Target: lattice parameter a of Cs2TlAuI6 (P4/mmm) equal to 5.88 Å, tolerance 0.02 Å. Variable: pressure. Method: r2SCAN. Program: VASP. Runs are available only at the following settings: 0, 2, 4 and 8 GPa.

The initial calculation at 0 GPa yields 6.08 Å.

Because pressure usually shortens the lattice parameters, and the value obtained so far is too high, the search moves to 2 GPa. This run gives 5.88 Å.

This meets the target within the tolerance, which concludes the search.